### ZrTiSn2S8 (single layer): finding the biaxial strain in its plane that gives the wanted band gap

For ZrTiSn2S8 (single layer), which biaxial strain in its plane gives a band gap of 1.04 eV? A result within 0.02 eV counts. We find out with HSE06 in VASP. Before these calculations, the structures had been relaxed with PBE. Pick from -3, -1.5, 0, +1.5 and +3 %. Those are the only settings we can run.

First run: at -1.5 %, we get 0.90 eV.

This is below the target. One point alone shows no direction, so we add a run at +1.5 %. It gives 1.07 eV.

Now we know the target lies between -1.5 % and +1.5 %. The next run is at 0 %. It gives 0.98 eV.

The settings 0 % and +1.5 % are neighbours, and the target of 1.04 eV lies between their results. Neither result is within the tolerance, though. The closest is +1.5 %, with 1.07 eV. A straight line between the two results reaches the target at about +1.0 %.

Here are all the runs from above, in the order in which they were done.

<table>
<tr><th>strain (%)</th><th>band gap (eV)</th></tr>
<tr><td>-1.5</td><td>0.90</td></tr>
<tr><td>1.5</td><td>1.07</td></tr>
<tr><td>0</td><td>0.98</td></tr>
</table>